One candidate at a time, the formation energy of 10 crystals of space group Cm is calculated with HSE06 in VASP until one comes to -1.5559 eV/atom, within 0.0600 eV/atom.

From earlier calculations, the volume per atom values are as follows.

\begin{tabular}{lr}
\hline
candidate & volume per atom (Å³) \\
\hline
Au2HgSiTe3S & 28.747 \\
Ag2HgSiTe3S & 29.807 \\
Cu2HgSiTe3S & 25.894 \\
InBiO3 & 16.412 \\
Ge4Te3Se & 26.540 \\
Mg4Te3S & 30.532 \\
AlGa2Cd3As3Se3 & 25.578 \\
Ag2HgSiTe2SeO & 27.431 \\
Al4GaAsP4 & 20.900 \\
LaY2Al3O9 & 12.141 \\
\hline
\end{tabular}

Trend from earlier results, limited to crystals of space group Cm: larger volume per atom, mostly higher formation energy. Candidates are picked accordingly.

The search starts with Al4GaAsP4, which gives -0.6652 eV/atom. This is too high, so the next candidate has a smaller volume per atom: InBiO3, with 16.412 Å³. It gives -1.3621 eV/atom. To bring the value down, LaY2Al3O9 is taken next, with a smaller volume per atom of 12.141 Å³. It gives -3.2576 eV/atom. The search stops here with no match. For the volume per atom, the results so far and the search rule give a range of 12.141 Å³ to 16.412 Å³, which contains no untried candidate. In total, three runs were made, and the closest was InBiO3 with -1.3621 eV/atom.